Problem: at which pressure does the change in volume per atom of AlGaSe5 (I-4) reach -5.79 %, within 0.20 %? Calculations with MS0 in VASP 6.6.1 answer this. Only the following settings are available: 0.5, 1, 1.5 and 2 GPa.

The first run, at 0.5 GPa, gives -2.41 %. At the outermost setting the value was already too high. The remaining settings therefore all lie on one side, and 1.5 GPa comes next, giving -5.83 %. Here the result meets the target of -5.79 % within the tolerance, and the search is finished.